To find where the strain normal to the plane of ZrHfSnS6 (P3m1) equals −1.020 % within 0.100 %, we vary the biaxial strain in the (0001) plane and calculate each setting with PBE+D3(BJ) in GPAW. We compute this quantity only at -2, -1, +1 and +2 %.

The search begins at −1 %, which yields 0.488 %.

With the current value too high, we turn to +2 %, because a crystal that is stretched in a plane usually gets thinner across it. This run yields −1.067 %.

We reach the target at +2 %, where the calculation gives −1.067 %.